The target is a minimum optical phonon frequency of 124.21 cm⁻¹ for Sn2CO2 (single layer), within 0.60 cm⁻¹, and the variable to adjust is the biaxial strain in its plane. Each run was a calculation with r2SCAN in VASP. It should be said that runs could only be carried out at 0, +1.5, +3 and +6 %, and no intermediate settings were considered.

The search began with a run at 0 %, giving 112.54 cm⁻¹. The first run used the setting at one end of the available range, and the value it gave was too low. This meant that only the settings on one side of it were left to try, so the next run used +3 %, which gave 118.09 cm⁻¹.

A straight line through the last two runs reaches the target at about +6.3 %. The nearest available setting is +6 %, which gives 123.84 cm⁻¹. As this falls within the tolerance, no further runs were needed.